Setting the density of Si2GeSnO8 (Cmmm) through the biaxial strain in the (001) plane

For Si2GeSnO8 (Cmmm), a density of 5.442 g/cm³ is wanted, within 0.010 g/cm³. The biaxial strain in the (001) plane that gives it is found from rigid-ion Morse calculations in LAMMPS. Calculations can be carried out at -1.6, -0.8, 0, +0.8 and +1.6 %, and at no other settings.

The first run is made at +1.6 %. It gives 5.384 g/cm³. 0 % is chosen next. The reason is that the current value is too low and stretching a crystal usually lowers its density. The run at 0 % gives 5.497 g/cm³. The target is placed at about +0.78 % by a straight line through the last two runs. The run at +0.8 %, the nearest setting, gives 5.441 g/cm³. This is within the tolerance, and the search ends.

The runs are collected in the table below. They are given in the order in which they were carried out.

```
strain (%),density (g/cm³)
1.6,5.384
0,5.497
0.8,5.441
```